We want the pressure at which CuAgPdSn (R3m) has a change in volume per atom of −4.3 %, to within 0.3 %. To find it we run r2SCAN in the unnamed plane-wave code at several settings. The setup allows runs at 3, 6, 9 and 12 GPa and at nothing in between.

We start at 12 GPa and get −7.7 %.

Because the first run already used an extreme setting and its value was too low, the search can only move in one direction. We tried 6 GPa next, which gives −4.3 %. That is within the tolerance, so the search ends here.